In this example we search 13 crystals that contain selenium for one with a band gap of 1.18 eV, within 0.06 eV. Each candidate's band gap is calculated in turn with RPBE+D3 in VASP. The following table gives the mean atomic mass of each candidate. These values are already known.

```
candidate        structure  mean atomic mass (u)
HgSe           zinc blende                   140
Bi2TeSeS                Pm                   131
Al4SeS3              P-6m2                    35
Al2TeSe                R3m                    65
Li2Se         antifluorite                    31
AlGaIn2Se6           P-6m2                    80
BiSbTe2Se              R3m                   133
Cd3HgSe4             P-43m                   107
Al4SeS3              P-3m1                    35
BiSbTeSe2              R3m                   123
Cu2ZnSnSe4             I-4                    78
Mg2Hg4Te3Se3          P3m1                   123
Mg2Zn4Te3Se3          P3m1                    77
```

In earlier results for crystals that contain selenium, the mean atomic mass and the band gap mostly move in opposite directions, with a higher mean atomic mass going with a smaller band gap. This tells us which candidate to pick.

Our first calculation is for BiSbTe2Se, and it gives 0.48 eV.

That falls short of the target, so we choose a candidate with a lower mean atomic mass, namely AlGaIn2Se6 at 80 u. The calculation gives 0.00 eV.

Against the rule of thumb, AlGaIn2Se6 takes us further from the target. This shows that mean atomic mass is not the only thing that matters, but we continue. Since the value is too low, we look for a lower mean atomic mass. Li2Se has 31 u, and its result is 3.08 eV.

A straight line through the last two results puts the target at a mean atomic mass of about 61 u. Of the crystals left, Al2TeSe comes nearest, with 65 u, and it gives 1.16 eV.

The result is near enough to 1.18 eV, and this crystal is the one we wanted.